For ZrTe2 (CdI2 type), the pressure is varied until the product of resistivity and mean free path equals 20.3 ×10⁻¹⁶ Ω m² within 0.4 ×10⁻¹⁶ Ω m². All runs use PBE+D3(BJ) in VASP 6.6.1. Only the settings 0, 2, 4 and 6 GPa can be used for runs.

A first run at 0 GPa gives 28.1 ×10⁻¹⁶ Ω m². The result from the first run, made at one end of the settings, is too high. The search is thus confined to one side, and 2 GPa follows. The value obtained is 24.2 ×10⁻¹⁶ Ω m². The last two runs, joined by a straight line, point to about 4.0 GPa. At 4 GPa, the nearest available, 21.7 ×10⁻¹⁶ Ω m² is obtained. A straight line through the two latest results meets the target at about 5.1 GPa. The setting 6 GPa is taken as nearest and gives 20.4 ×10⁻¹⁶ Ω m². This is close enough to the target. The search was completed in four runs.